The task is to pick out, from 13 crystals that contain copper, one that has a maximum zone-centre phonon frequency without LO shift of 148 cm⁻¹ within 8 cm⁻¹. We calculate the maximum zone-centre phonon frequency without LO shift for a single candidate at a time with PET-OMat-S, run in UPET.

Before we start, it helps to look at what earlier calculations tell us. The following table gives the mean nearest-neighbour distance for each candidate.

```
candidate           mean nearest-neighbour distance (Å)
Al3CuPt (P3m1)                                   2.4941
Al2CuRh (P4mm)                                   2.5345
TiNb2CoCu6 (P4mm)                                2.5215
Cu5Au4Sn3 (P3m1)                                 2.7415
AlCuIr2 (P3m1)                                   2.6043
Ni2CuAu3Sn2 (Amm2)                               2.6219
NiCu5Sn2 (Amm2)                                  2.6059
AlInCu2Te4 (I-4)                                 2.6386
Co4NiCu5 (Cm)                                    2.4577
Al3NiCuIr (P4mm)                                 2.5501
Ga6CuRu (P-6m2)                                  2.5549
Al2Cu3Ir3 (R-3m)                                 2.5385
In12CuAg2Au (Pmm2)                               2.8228
```

Earlier work on crystals that contain copper shows a trend that helps here, since a larger mean nearest-neighbour distance tends to come with a lower maximum zone-centre phonon frequency without LO shift. Following this trend, we can pick the next candidate more sensibly.

The first candidate is AlCuIr2, and the calculation gives a maximum zone-centre phonon frequency without LO shift of 342 cm⁻¹. To bring the value down toward the target, we pick a crystal with a larger mean nearest-neighbour distance, namely In12CuAg2Au with 2.8228 Å. It yields 154 cm⁻¹. That is close enough to 148 cm⁻¹, which makes this crystal the one we wanted. We needed two runs to find it.